### Choice of share of La replaced by Y for a target lattice parameter a of LaHO (P4/nmm)

The lattice parameter a of LaHO (P4/nmm) should reach 7.55 Å, within 0.02 Å. The share of La replaced by Y needed for this is found by PBE calculations in Quantum ESPRESSO. Only the settings 0, 37.5, 50, 87.5 and 100 % are accessible to the calculations.

The run at 87.5 % comes first and gives 7.61 Å. This is too high, and one run does not show which way to go. A second run at 50 % gives 7.81 Å. By linear estimate from the last two runs, the target lies at about 99 %. The run at 100 %, the nearest setting available, gives 7.55 Å. The result meets the target of 7.55 Å within tolerance, so the search stops here, after three runs.

The table lists every run above in the order carried out.

```
share replaced (%),a (Å)
87.5,7.61
50,7.81
100,7.55
```